### The pressure at which ZnS (wurtzite) reaches a given heat capacity at 300 K

To find the pressure at which ZnS (wurtzite) has a heat capacity at 300 K of 22.34 J/(K·mol of atoms) (within 0.05 J/(K·mol of atoms)), calculations were run with PET-OMAD-S using UPET 0.3.1. Calculations exist at 0, 2.5, 5 and 10 GPa. Settings in between were not run.

Starting at 0 GPa, the calculation gives 22.67 J/(K·mol of atoms). The first run used a setting at one end of the available range, and its value came out too high. Only settings on one side of it remain, so the next run uses 2.5 GPa. It gives 22.36 J/(K·mol of atoms). This is within the tolerance, and the search ends after two runs.